## ZnO (wurtzite): adjusting share of Zn replaced by Cd to reach a given mean nearest-neighbour distance

Target: a mean nearest-neighbour distance of 2.0950 Å for ZnO (wurtzite), to within 0.0100 Å, by varying the share of Zn replaced by Cd. Calculations were done with PBEsol in the unnamed code. The settings open to us are limited to 0, 33.3, 50, 83.3 and 100 %.

A first calculation at 50 % yields 2.0184 Å. The value lies below the target, so a second point at 100 % was calculated to fix the direction. It gives 2.1827 Å. The last two points, joined by a straight line, meet the target at about 73 %. We used 83.3 %, the nearest setting, which gives 2.0918 Å. That is within the tolerance of the target, so the search stops here.